## Locating a desired density of states near the Fermi level among films with (11-20) faces that contain tellurium

This section looks among 11 films with (11-20) faces that contain tellurium for one whose density of states near the Fermi level lies within 0.02 states/eV per atom of 0.48 states/eV per atom. Each candidate was calculated in turn with PBEsol in the unnamed plane-wave code.

Earlier calculations give the mean nearest-neighbour distance for every candidate, as shown below.

```
candidate	crystal structure	film	mean nearest-neighbour distance (Å)
Cd4TeS3(11-20)	R-3m	9.7 Å	2.65
SnTeSe(11-20)	P3m1	10.3 Å	2.74
ScTe(11-20)	NiAs type	18.2 Å	2.87
Mn2TeSe(11-20)	R3m	8.5 Å	2.52
Cr2Te3(11-20)	R-3	6.8 Å	2.62
PtTeSe(11-20)	P3m1	7.8 Å	2.51
GaInTe2(11-20)	R-3m	8.5 Å	2.79
CdPbTe2(11-20)	R-3m	11.2 Å	2.94
AuPd2Te6(11-20)	P-31m	14.2 Å	2.66
PdTe2(11-20)	CdI2 type	10.1 Å	2.62
ScInTe2(11-20)	R-3m	10.4 Å	2.92
```

For films with (11-20) faces that contain tellurium, earlier results indicate that the density of states near the Fermi level is mostly lower where the mean nearest-neighbour distance is larger. I chose the candidates accordingly.

A first calculation for Cd4TeS3(11-20) gave 0.21 states/eV per atom.

The value was too low. PtTeSe(11-20) has a smaller mean nearest-neighbour distance (2.51 Å) and gave 0.67 states/eV per atom.

I estimated the required mean nearest-neighbour distance at about 2.57 Å with a straight line through the last two points. Mn2TeSe(11-20), at 2.52 Å, was the closest match left and gave 0.49 states/eV per atom.

Its value matches the target of 0.48 states/eV per atom within the tolerance, so this is the crystal I was looking for.